Which of 11 crystals that contain oxygen has a mean nearest-neighbour distance of 1.94 Å, within 0.01 Å? Calculations with r2SCAN+rVV10 in VASP 6.6.1, one candidate at a time, can find out.

For every candidate, the mean atomic mass is known in advance, as follows.

| candidate | mean atomic mass (u) |
|---|---|
| CO (rock salt) | 14 |
| SrAl2PbO6 (P4/mmm) | 44 |
| BaTiO3 (cubic perovskite) | 47 |
| NbO (Pm-3m) | 54 |
| ZnO (P4_2/mnm) | 41 |
| ZnCd2Sn3O6 (P4mm) | 62 |
| SrSn3O4 (Cm) | 63 |
| Ge4TeSeO2 (Pm) | 66 |
| LaHfNO2 (Pmma) | 73 |
| SnO2 (P4_2/nmc) | 50 |
| NiH2O2 (P-3m1) | 19 |

Earlier results for crystals that contain oxygen show that those with a higher mean atomic mass mostly have a larger mean nearest-neighbour distance as well, which helps guide the choice.

1. A calculation for Ge4TeSeO2 opens the search and yields 2.22 Å.
2. Since the value is above the target, BaTiO3 follows, its mean atomic mass of 47 u being lower. It returns 2.17 Å.
3. Too high, then. Next is SrAl2PbO6, whose mean atomic mass of 44 u is lower, and it yields 2.02 Å.
4. Above the target, then. Next in line is ZnO, chosen for its lower mean atomic mass of 41 u, and it gives 1.94 Å.

This crystal fits, and the search ends here.